**Finding the biaxial strain in the (001) plane that gives HfC (rock salt) a chosen maximum zone-centre phonon frequency without LO shift**

This section searches for the biaxial strain in the (001) plane that brings the maximum zone-centre phonon frequency without LO shift of HfC (rock salt) to 438.42 cm⁻¹, to within 5.00 cm⁻¹, using PET-OMat-S calculations in UPET. Runs are possible at -3, -2, -1 and 0 %, and not at any setting in between.

The search starts at -3 %, with a result of 472.65 cm⁻¹. The first run used a setting at one end of the available range, and its result was too high. Only settings on one side of it remain, so the next run uses -2 %, which gives 437.51 cm⁻¹. This is close enough to the target to fall within the tolerance, and the search finishes with two runs. Between the runs, the value would equal 438.42 cm⁻¹ at roughly -2.03 %.